Selection by Young's modulus among crystals of space group Pmm2

Of 13 crystals of space group Pmm2, the one whose Young's modulus equals 90.2 GPa to within 5.0 GPa is to be identified. Calculations are done singly, with PET-OMat-S using UPET 0.3.1. From previous calculations, the following values of the mean nearest-neighbour distance are known for the candidates.

| candidate | mean nearest-neighbour distance (Å) |
|---|---|
| ZrTiW2Si4 | 2.594 |
| PtIr2RuSi8 | 2.455 |
| Cu5PdSn2 | 2.660 |
| Hg4TeSeS2 | 2.664 |
| InCu6Bi | 2.604 |
| Ge2SnAs | 2.805 |
| Mn2Co2Ni3Pd | 2.499 |
| PdIrSi2 | 2.460 |
| AlCu4Ag3 | 2.661 |
| Ti2NbAl3Co2 | 2.593 |
| Al6Co2NiCuPt2 | 2.523 |
| MnCo2Ni4Pd | 2.507 |
| LaYNi2C4 | 1.858 |

For crystals of space group Pmm2, previous results indicate that the Young's modulus is mostly lower when the mean nearest-neighbour distance is larger. This is used to order the candidates. For PdIrSi2, the first candidate, the calculation gave 177.6 GPa. As the value is too high, the search moved to a larger mean nearest-neighbour distance, choosing Ge2SnAs (2.805 Å). The calculation gave 69.8 GPa. Drawing a straight line through the previous two results pointed to a mean nearest-neighbour distance of about 2.740 Å. Among those left, Hg4TeSeS2 (2.664 Å) was closest. Its result was 31.5 GPa. Against expectation, Hg4TeSeS2 gave a result further from the target. The mean nearest-neighbour distance does not account for everything, and the search goes on. As the value is too low, the search moved to a smaller mean nearest-neighbour distance, choosing Mn2Co2Ni3Pd (2.499 Å). The calculation gave 186.9 GPa. A linear estimate from the last two results placed the target at a mean nearest-neighbour distance of about 2.602 Å. The nearest candidate left was InCu6Bi (2.604 Å), which gave 88.6 GPa. The result matches the target of 90.2 GPa, so this is the crystal that was looked for. The search took five runs.